The task is to find the biaxial strain in the (10-10) plane at which AlAgO2 (R-3m) has a minimum direct gap of 2.478 eV, within 0.020 eV. The runs use TM in VASP 6.6.1. The calculations can be done at 0, +0.8, +1.6 and +2.4 % and at no other setting.

At 0 %, the first run gives 2.910 eV. A value that is too high at an end setting leaves one direction open. The search takes that direction. +0.8 % gives 2.905 eV. The last step went the right way but not far enough. The next run is at +1.6 %, further on. It gives 2.689 eV. Draw a straight line through the last two results. It meets the target at roughly +2.38 %. Next run: +2.4 %, giving 2.478 eV. The result is close enough to the target 2.478 eV. No further run is needed.